Share of Ba replaced by Ca as a means of adjusting the lattice parameter a of BaTiO3 (cubic perovskite)

We sought the share of Ba replaced by Ca at which the lattice parameter a of BaTiO3 (cubic perovskite) reaches 3.955 Å, within 0.007 Å, using PBE calculations in Quantum ESPRESSO 7.5. Only the settings 0, 25, 50, 75 and 100 % can be computed.

We started at 25 % and obtained 3.993 Å. Since one run alone gives no direction and the value was too high, a second run followed at 0 %. It yielded 4.027 Å.

From the last two runs, a linear estimate puts the target at about 53 %. The run at the nearest setting, 50 %, yielded 3.957 Å. This meets the tolerance. In total, the search required three runs.